Exercise: screening crystals of space group Imma for a target formation energy

The task is to find, among 13 crystals of space group Imma, a crystal with a formation energy of -1.7204 eV/atom, within 0.1000 eV/atom. The formation energy is computed for one candidate after another, using PBEsol in VASP.

For each candidate, the mean nearest-neighbour distance is known from earlier work. We list them here.

| candidate | mean nearest-neighbour distance (Å) |
|---|---|
| YAl4 | 2.769 |
| HfSnO4 | 2.092 |
| BaZrSi2O7 | 1.904 |
| ZrHfSi2Se2 | 2.658 |
| HfZnCd | 2.800 |
| Li2BrCl | 2.598 |
| SrRuO3 | 2.074 |
| TaVRe | 2.663 |
| Mg2ZrO4 | 2.036 |
| CaRuO3 | 2.034 |
| TiHgO3 | 2.014 |
| HfSi2N4 | 1.865 |
| ZrVRe | 2.742 |

Among crystals of space group Imma, a larger mean nearest-neighbour distance mostly goes with a higher formation energy. This is known from earlier results. It helps us choose the next candidate.

1. The search begins with YAl4, which gives -0.3594 eV/atom.
2. The last result lies above the target. We pick HfSnO4, since its mean nearest-neighbour distance of 2.092 Å is smaller. Its result is -2.3969 eV/atom.
3. That value is too low. A larger mean nearest-neighbour distance should help, so we try Li2BrCl (2.598 Å). The result is -1.7638 eV/atom.

That is close enough to -1.7204 eV/atom. This crystal is our answer.